### Matching a wanted mean nearest-neighbour distance among crystals of space group Pmm2

We have 13 crystals of space group Pmm2 and want one with a mean nearest-neighbour distance of 2.8198 Å, allowing 0.0400 Å. Calculations with PBE in VASP are made for one candidate at a time. The table below lists the mean atomic mass of each candidate, which is already known.

| candidate | mean atomic mass (u) |
|---|---|
| CaMgAsI | 66.6 |
| HfSnPb2S6 | 90.4 |
| GaAlN2 | 31.2 |
| Au5PdSn2 | 166.1 |
| CaCdSeS | 65.9 |
| Ta3VSi4 | 88.3 |
| Ga2B2AsN3 | 34.8 |
| Cu3Ag3Sn2 | 94.0 |
| HfTi2Pb3O9 | 69.3 |
| ZnBe2CdTeSe3 | 70.0 |
| AlRuBi2O6 | 64.2 |
| YCuSO | 50.1 |
| VCrN2 | 32.7 |

For crystals of space group Pmm2, earlier results suggest that mean atomic mass and mean nearest-neighbour distance mostly rise together. A candidate with a higher mean atomic mass is therefore likely to have a larger mean nearest-neighbour distance, and we choose accordingly. The first candidate is YCuSO, and its mean nearest-neighbour distance comes out as 2.1974 Å. The result is below the target. We therefore try Cu3Ag3Sn2, with a higher mean atomic mass of 94.0 u, and obtain 2.7990 Å. The search is finished, since this crystal comes close enough to 2.8198 Å. It took two runs.